We determine the strain along [010] under uniaxial stress for which the volume per atom of NiPtSi2 (Pmn2_1) comes to 13.53 Å³, within 0.01 Å³, by a sequence of calculations with PET-OMAD-S in UPET 0.3.1. At settings other than -3, -1.5, 0, +1.5 and +3 %, no runs could be done.

At 0 %, the first calculation yields 13.44 Å³.
The current result is too low, and stretching a crystal usually gives it more volume. This fixes the side on which the next setting is chosen. At +3 % the calculation gives 13.52 Å³.
This result is close enough to the target of 13.53 Å³, so the search stops here, after two runs in total.